# Which share of Sr replaced by Ba gives Sr3Ca3Hg4 (Amm2) the lattice parameter b I wanted

I wanted to find the share of Sr replaced by Ba at which Sr3Ca3Hg4 (Amm2) has a lattice parameter b of 12.461 Å, give or take 0.020 Å, and used PBEsol in VASP 6.6.1 to get there. Keep in mind that I can only compute at 0, 33.3, 66.7 and 100 %.

First I tried 0 %. That gives 12.138 Å. A run at one limit of the range gave a value that is too low. The search can only move inward from there. Next comes 33.3 %, with a result of 12.320 Å. The straight line through the last two results hits the target around 59 %. The closest setting is 66.7 %, and that gives 12.453 Å. That falls inside the tolerance, and the search took three runs in total.